Goal: among 9 crystals of space group R3m, a crystal with an elastic constant C13 of 28 GPa (within 1 GPa). Each candidate was run singly with PBEsol in GPAW. Known from previous calculations, the volume per atom of the candidates was as follows.

```
candidate	volume per atom (Å³)
MnInF3	15.221
AgNO3	12.084
ZnCdSe2	25.090
Zn2TeS	23.345
MnInBr3	29.081
MnInCl3	24.515
Cs2TeBr3Cl3	33.682
Cd2PI	30.739
AlInP2	22.794
```

The next candidate was chosen using earlier results for crystals of space group R3m, in which a larger volume per atom mostly came with a lower elastic constant C13. The search began with MnInCl3. Result: 24 GPa. Below target, so the search went to AlInP2, whose volume per atom of 22.794 Å³ is smaller. Result: 43 GPa. The last two results, joined by a straight line, placed the target near a volume per atom of 24.153 Å³. The nearest candidate left, Zn2TeS at 23.345 Å³, was run next and gave 36 GPa. Stopped the search after three runs. The results and the search rule placed the volume per atom of the wanted crystal between 23.345 Å³ and 24.515 Å³. No remaining candidate had a volume per atom in that range. The closest was MnInCl3, with 24 GPa.